# Matching a target ionisation energy within films that contain magnesium

Among 14 films that contain magnesium, we look for an ionisation energy of 6.853 eV, within 0.060 eV, by computing one candidate at a time with HSE06@PBE in GPAW. The crystal structures come from a prior relaxation with PBE. We list the band gap of all candidates, taken from earlier calculations, in the table below.

| candidate | crystal structure | film | band gap (eV) |
|---|---|---|---|
| Mg2PCl(11-20) | P3m1 | 4.0 Å | 2.6 |
| Mg3Se2S(11-20) | P3m1 | 8.3 Å | 3.8 |
| MgCdO2(110) | P4/mmm | 6.9 Å | 1.8 |
| MgF2(001) | rutile | 4.6 Å | 7.8 |
| Mg6Te2SeS3(10-10) | P31m | 6.4 Å | 3.4 |
| MgCdSe2(11-20) | P3m1 | 6.5 Å | 3.0 |
| MgCd2SeS2(11-20) | P3m1 | 4.2 Å | 3.3 |
| LiMgP(10-10) | P-62m | 22.7 Å | 1.1 |
| MgPbSeS(11-20) | R3m | 4.0 Å | 3.3 |
| MgSnAs2(110) | I-42d | 4.3 Å | 1.9 |
| MgZn2SeS2(100) | I-4m2 | 4.0 Å | 3.7 |
| MgBe2Pb2S5(100) | C2/m | 19.3 Å | 1.0 |
| MgGeN2(11-20) | P3m1 | 6.5 Å | 2.1 |
| Mg2ZnSnO4(001) | – | 9 Å, Sn at the surface | 3.2 |

Among films that contain magnesium, earlier results indicate that the band gap and the ionisation energy mostly rise together, with a larger band gap pointing to a higher ionisation energy. This guides the search.

The first candidate is Mg2ZnSnO4(001), whose ionisation energy comes out at 5.771 eV. The result lies below the target, which points to Mg3Se2S(11-20) with its larger band gap of 3.8 eV. It yields 6.908 eV. This crystal is therefore the one we look for, and the search ends.